We searched for the strain along [1-100] under uniaxial stress that brought the volume per atom of Ta2Nb3VN6 (P3m1) to 10.556 Å³, within 0.010 Å³, using PET-MAD-S 1.6 calculations in UPET. Only the settings 0, +1, +2 and +3 % were accessible to the calculations.

Starting at 0 %, the calculation returned 10.495 Å³. The value at that point was too low. Since stretching a crystal usually gives it more volume, the next run used +1 %, which gave 10.562 Å³. This result, 10.562 Å³ at +1 %, met the target, and the search was complete after two runs. Interpolation between the runs placed the exact value of 10.556 Å³ at about +0.91 %.